## Screening crystals of three elements by their bulk modulus

We have 11 crystals of three elements. We want one with a bulk modulus of 179.69 GPa, give or take 6.00 GPa. Each candidate is calculated separately with AM05 in VASP. We already know the mean nearest-neighbour distance for every candidate from earlier calculations. Here they are.

| candidate | structure | mean nearest-neighbour distance (Å) |
|---|---|---|
| BaSnO3 | cubic perovskite | 2.2416 |
| Li2MgHg | P4/mmm | 2.9601 |
| CsPbI3 | cubic perovskite | 3.4270 |
| ZrPdGe | half-Heusler | 2.6355 |
| La2Be3P4 | P-6m2 | 2.2878 |
| AlGa2As3 | I-4m2 | 2.4579 |
| HfPN3 | Amm2 | 1.7284 |
| LiPd2Ge | Heusler | 2.5936 |
| LiPd2Si | Heusler | 2.5421 |
| CsSnI3 | cubic perovskite | 3.3708 |
| Zn2SO | P-4m2 | 2.0965 |

Here is a useful pattern from earlier results. Among crystals of three elements, the bulk modulus is mostly lower when the mean nearest-neighbour distance is larger. This guides the search.

Let us begin with LiPd2Ge. Its bulk modulus is 141.49 GPa. This falls short of the target. Next we look for a smaller mean nearest-neighbour distance. We take BaSnO3, whose mean nearest-neighbour distance is 2.2416 Å. It yields 150.03 GPa. The target is higher than this. We move to a crystal with a smaller mean nearest-neighbour distance. That is Zn2SO, at 2.0965 Å. The result is 99.99 GPa. The result for Zn2SO moved away from the target. This goes against the rule of thumb. So the mean nearest-neighbour distance is not all that counts. We continue the search. Since the value is below the target, HfPN3 follows, its mean nearest-neighbour distance of 1.7284 Å being smaller. It returns 179.27 GPa. This crystal is the one we wanted. The search ends after four runs.